Among 12 crystals that contain lutetium, one with a lattice thermal conductivity at 300 K of 10.92 W/(m K) within 0.40 W/(m K) is sought. Candidates are calculated one after another using PBEsol in VASP 6.6.1.

From earlier calculations, the candidates have the following values of transverse speed of sound.

```
candidate	structure	transverse speed of sound (km/s)
LuBi2IO4	P4/mmm	2.18
Lu2Si2O7	C2/m	3.24
LuBi2BrO4	P4/mmm	2.18
LuPO4	I4_1/amd	3.33
LuCuS2	P3m1	2.41
LuPdSb	half-Heusler	2.23
LuScIn2N4	P2/m	3.50
LuBi2ClO4	P4/mmm	2.17
RbLuS2	R-3m	2.41
LuScInN3	I4mm	3.86
LuSc3N4	P-43m	2.88
LaLuO3	P-6m2	2.53
```

Earlier results for crystals that contain lutetium show that those with a higher transverse speed of sound mostly have a higher lattice thermal conductivity at 300 K. This trend guides the choice of candidates.

For the first candidate, LuCuS2, the calculation gives 6.98 W/(m K). This is too low, so a crystal with a higher transverse speed of sound is taken next: LuSc3N4, whose transverse speed of sound is 2.88 km/s. It gives 33.95 W/(m K). The last two results, taken on a straight line, point to a transverse speed of sound of about 2.48 km/s. The closest remaining crystal, LaLuO3 with 2.53 km/s, gives 11.19 W/(m K). This crystal thus meets the target of 10.92 W/(m K) within the tolerance and ends the search after three runs.